Which of 11 crystals that contain hydrogen has an effective hole mass of 0.610 mₑ, within 0.030 mₑ? Candidates are calculated one by one with LDA in SIESTA 5.4.2. Minimum direct gap of the candidates, from earlier calculations:

| candidate | structure | minimum direct gap (eV) |
|---|---|---|
| LiHS | Pmc2_1 | 3.015 |
| Na2CaH2Cl2 | P4/mmm | 2.234 |
| Mg3H3N | Pm-3m | 3.456 |
| Li2PdH4 | I4/mmm | 1.955 |
| MgAgHBr2 | Pmmm | 2.309 |
| RbH | rock salt | 2.423 |
| Ga3P3H2 | R3m | 1.395 |
| AgHS | Pmc2_1 | 1.436 |
| KMgHBr2 | Pmmm | 4.343 |
| LiHO | P4/nmm | 4.182 |
| Mg3PH3 | Pm-3m | 2.373 |

Earlier results for crystals that contain hydrogen show that a larger minimum direct gap mostly comes with a larger effective hole mass. This guides the choice of candidate. Starting point LiHO, result 1.605 mₑ. The result is above target, so AgHS, with a smaller minimum direct gap of 1.436 eV, is next. It gives 0.597 mₑ. Target met. This crystal ends the search after two runs.